This brief records a search for the biaxial strain in the (0001) plane that brings the effective hole mass of ZrSiC2 (P6_3mc) to 0.588 mₑ, to within 0.006 mₑ, using optB88-vdW as implemented in VASP. Results can be obtained at -3, -2, -1 and 0 %. Intermediate or additional settings are not available.

The first run, at 0 %, gives 0.707 mₑ. An extreme setting was used for the first run, and the resulting value exceeded the target. The remaining settings all lie on one side of it. Of these, −1 % came next and gave 0.653 mₑ. A linear estimate from the last two results places the target near −2.2 %. At −2 %, the closest setting available, the value is 0.619 mₑ. From the last two runs, a linear estimate puts the target at approximately −2.9 %. The nearest setting that can be used is −3 %, which gives 0.588 mₑ. At −3 %, the result of 0.588 mₑ lies within the tolerance, and the search ends after four runs.